Finding the biaxial strain in the (001) plane that gives NaReO4 (I4_1/a) the wanted volume per atom

Using SIESTA with WC, I searched for the biaxial strain in the (001) plane at which the volume per atom of NaReO4 (I4_1/a) comes to 14.11 Å³, within 0.03 Å³. The settings we could run are 0, +1.2, +2.4 and +3.6 %. Nothing in between was computed.

At 0 % the result is 13.74 Å³. The value so far is too low. Since stretching a crystal usually gives it more volume, the next run goes to +1.2 %, which gives 13.93 Å³. A linear estimate gives about +2.3 %. The closest available setting is +2.4 %, with 14.12 Å³. Good enough. The search ends here, after three runs in total.